We ask at which biaxial strain in the (010) plane the strain normal to the plane of Hf2Ti5NbSi8 (Pmm2) reaches 1.28 %, within 0.20 %. We answer this with r2SCAN calculations in the unnamed plane-wave code. Calculations are available only at -2.4, -1.2, +1.2 and +2.4 %.

At +1.2 %, the first calculation yields -1.22 %.

The result to date is too low. The next step follows from the fact that a crystal that is stretched in a plane usually gets thinner across it. Setting -1.2 % gives 1.24 %. With this result inside the tolerance, the search stops.